Which biaxial strain in the (001) plane gives La3Tl (Cu3Au type) an in-plane stress of -0.35 GPa within 0.02 GPa? Runs with CHGNet 0.3.0 in the chgnet package answer this. Calculations can be run at -2.4, -1.2, +1.2 and +2.4 % and at no other settings.

At +1.2 % the value is 0.03 GPa.

-1.2 % comes next, because the value is too high and more stretching needs more tensile stress. It yields -0.12 GPa.

Right direction, not far enough. Next -2.4 %: -0.35 GPa.

That matches -0.35 GPa within tolerance, and the search stops here, after three runs.